For GeBi3SbTe7 (P3m1), the uniaxial stress should be 0.6 GPa, within 0.1 GPa. Which strain along [11-20] under uniaxial stress gives this? rev-vdW-DF2 calculations in VASP are used to find out. The available settings are -2.4, -1.2, +1.2 and +2.4 %, and no others.

At +2.4 %, the first run gives 1.2 GPa. So far the value is too high. Since more stretching needs more tensile stress, we move to -1.2 %. The result is -0.6 GPa.

A linear estimate from the last two runs gives about +1.2 %. The closest setting we can use is +1.2 %. The result is 0.6 GPa. The value lies within the tolerance, so we stop.